Goal: a minimum direct gap of 1.181 eV, within 0.070 eV. Candidates: 11 crystals that contain silver. Method: revTPSS in VASP 6.6.1, one candidate per run. All structures had been relaxed with PBEsol first. That is a different method from the one used here.

The mean atomic mass of each candidate is already known:

```
candidate           mean atomic mass (u)
Rb2AgPO4 (P2_1/m)                     47
Ag6HgCl8 (Fm-3m)                      75
InAgO2 (R-3m)                         64
TaNbAg2O6 (R3)                        59
AgBiS2 (R-3m)                         95
NaNb2AgO6 (R3)                        41
GaAgSe2 (I-42d)                       84
CsAgH2 (R-3m)                         61
Rb2AgSbO4 (P2_1/m)                    58
ScAgF4 (P4/mmm)                       38
AgI (wurtzite)                       117
```

Earlier results for crystals that contain silver help here. In these, the minimum direct gap is mostly smaller when the mean atomic mass is higher. Ag6HgCl8 is calculated first. Its minimum direct gap is 0.942 eV. Below the target. The next candidate, InAgO2, has a lower mean atomic mass of 64 u. It gives 1.086 eV. Draw a straight line through the last two results. It meets the target at a mean atomic mass of about 57 u. So we try Rb2AgSbO4, whose mean atomic mass is 58 u. It gives 1.198 eV. This is the crystal we were looking for.